**Searching crystals of space group P6/mmm for one with the wanted magnetocrystalline anisotropy per volume**

The question was which of 8 crystals of space group P6/mmm has a magnetocrystalline anisotropy per volume of 0.81 MJ/m³, to within 0.07 MJ/m³. I calculated the magnetocrystalline anisotropy per volume for one candidate at a time with PBEsol in VASP 6.6.1.

The table below gives the orbital moment of the most magnetic element for each candidate, taken from earlier calculations.

```
candidate,orbital moment of the most magnetic element (μB)
MnB2,0.0072
Mn3ZnGe2,0.0091
FeGe,0.0440
Mn3Ge2Pb,0.0197
Mn3CdGe2,0.0136
FeSi,0.0385
Mn3Ge2Sn,0.0267
CrB2,-0.0145
```

Past results for crystals of space group P6/mmm show the orbital moment of the most magnetic element and magnetocrystalline anisotropy per volume rising together for the most part, with a higher orbital moment of the most magnetic element generally meaning a higher magnetocrystalline anisotropy per volume. That shaped the order of the search.

1. The first candidate was Mn3CdGe2, with a magnetocrystalline anisotropy per volume of -0.22 MJ/m³.
2. That is too low, so the next candidate had a higher orbital moment of the most magnetic element: FeSi, at 0.0385 μB. It gave 0.78 MJ/m³.

With 0.78 MJ/m³, FeSi is within range of 0.81 MJ/m³, which ended the search after two runs.